Among 12 crystals of four elements, we look for a minimum direct gap of 4.5 eV with a tolerance of 0.2 eV. The minimum direct gap of each candidate is calculated with PBE0 in VASP 6.6.1, one at a time. The structures used here are not relaxed with the same method. They were relaxed earlier with PBE. Below, the candidates are listed together with their mean atomic mass, which is known beforehand.

| candidate | structure | mean atomic mass (u) |
|---|---|---|
| TaAlPb2O6 | P4/mmm | 72 |
| SiGeN2O | Cc | 29 |
| GaInCu2O4 | P-3m1 | 47 |
| Sc2Al3BN6 | P3m1 | 22 |
| Cu2BiSbS4 | P2_1/m | 73 |
| AlCo4CuSe8 | F-43m | 68 |
| ZrHfSn2O8 | Cmm2 | 53 |
| Ba2LaSbO6 | Fm-3m | 63 |
| Y3Sc4GaN8 | Pm | 39 |
| Ba3MgP2O | P4/mmm | 73 |
| Ba2HfPbO6 | Fm-3m | 76 |
| Ba6SnPbO2 | Fm-3m | 118 |

Among crystals of four elements, a higher mean atomic mass mostly goes with a smaller minimum direct gap, as earlier results show. We use this to choose among the candidates.

First, Ba3MgP2O is calculated. The result is a minimum direct gap of 2.0 eV.

To raise the result, we choose a lower mean atomic mass. The candidate Y3Sc4GaN8 (39 u) gives 2.1 eV.

This is too low, so the next candidate should have a lower mean atomic mass. We take Sc2Al3BN6, whose mean atomic mass is 22 u. It gives 4.4 eV.

The result lies within the tolerance around the target, which makes this crystal the answer to the search.